This section locates, by MACE-MPA-0 calculations in MACE, the strain along [0001] under uniaxial stress for which the density of ScFeBi2O6 (R3) equals 7.53 g/cm³ within 0.01 g/cm³. Calculations are available only at -1.2, 0, +1.2 and +2.4 %.

The calculation at 0 %, the starting point, gives 7.47 g/cm³. It is known that stretching a crystal usually lowers its density. As the result was too low, the search moved to -1.2 % and obtained 7.53 g/cm³. This result lies within the tolerance, which ends the search after two runs.